Searching crystals that contain aluminium for a target formation energy

We look for a crystal among 12 crystals that contain aluminium whose formation energy is −1.356 eV/atom, to within 0.100 eV/atom. Each candidate is calculated separately with PBEsol, using SIESTA. Previous calculations provide the volume per atom of all candidates, and we summarise them in the table that follows.

\begin{tabular}{lrr}
\hline
candidate & structure & volume per atom (Å³) \\
\hline
BaAl4 & I4/mmm & 22.96 \\
AlIn2Sb3 & Pm & 33.13 \\
Ti8Al2C3N3 & P-3m1 & 11.49 \\
AlGaO3 & R32 & 9.27 \\
TaNb2Al7Cu & Cm & 15.59 \\
TaAlN & P4/nmm & 13.02 \\
ScAlO3 & R-3c & 9.45 \\
AlGa2SbAs2 & P3m1 & 25.33 \\
AlPd3 & Cu3Au type & 14.29 \\
AlIn2AsP2 & Cm & 24.87 \\
SrAl2SnO6 & R32 & 10.48 \\
AlSbP2 & R3m & 25.53 \\
\hline
\end{tabular}

Earlier results for crystals that contain aluminium show that those with a larger volume per atom mostly have a higher formation energy. This guides the choice of the next candidate. The first candidate is TaNb2Al7Cu. Its formation energy comes out as −0.252 eV/atom. Since we are above the target, we move to a smaller volume per atom. AlGaO3, at 9.27 Å³, gives −2.508 eV/atom. Joining the two latest results by a straight line, we expect the target near a volume per atom of 12.50 Å³. We take TaAlN, whose volume per atom of 13.02 Å³ is nearest, and obtain −0.839 eV/atom. A straight line through the last two results puts the target at a volume per atom of about 11.86 Å³. Of the remaining candidates, Ti8Al2C3N3 (11.49 Å³) comes nearest. It gives −1.372 eV/atom. That meets the target of −1.356 eV/atom, so the search stops with this crystal.